# Crystals that contain aluminium: selection by transverse speed of sound

The aim is to find, among 14 crystals that contain aluminium, one with a transverse speed of sound of 2.724 km/s to within 0.060 km/s. Candidates are calculated one after another using SevenNet-0 in SevenNet. Known from earlier calculations, the volume per atom of the candidates is as follows.

```
candidate   structure  volume per atom (Å³)
TiAl2Cu        P4/mmm                 14.87
LuScAlInO6         R3                 12.83
Lu2ScAlO6          R3                 11.69
AlB2BiO6           C2                 14.73
YAlIn2O6           R3                 12.48
Al3InO6            Cm                 10.88
BaAlGaH2O3      P-62c                 13.37
Al5AsP2N2         R3m                 16.63
AlAgRhRu        F-43m                 15.05
AlGaInAs3          Cm                 25.53
HfZn3Al3         R-3m                 18.33
LuAlO3            R3m                 11.43
TiAl2Ag        P4/mmm                 16.60
AlPd             R-3m                 15.29
```

Earlier results for crystals that contain aluminium show that those with a larger volume per atom mostly have a lower transverse speed of sound, and this guides the choice. The first candidate is AlAgRhRu, with a calculated transverse speed of sound of 1.148 km/s. A smaller volume per atom is needed after this low result, and Al3InO6, at 10.88 Å³, is calculated next, giving 3.887 km/s. Joining the last two results by a straight line gives a volume per atom of roughly 12.65 Å³ for the target. With a volume per atom of 12.48 Å³, YAlIn2O6 is the closest of those left, and its result is 3.305 km/s. According to a linear estimate from the last two results, the target corresponds to a volume per atom of about 14.08 Å³. The nearest remaining candidate is AlB2BiO6, at 14.73 Å³, which yields 1.969 km/s. From a straight line through the two latest points, a volume per atom of about 13.46 Å³ is expected to meet the target. Next comes BaAlGaH2O3, whose volume per atom of 13.37 Å³ is the closest available, with a result of 2.683 km/s. Since its value falls within the tolerance, this crystal is the one sought.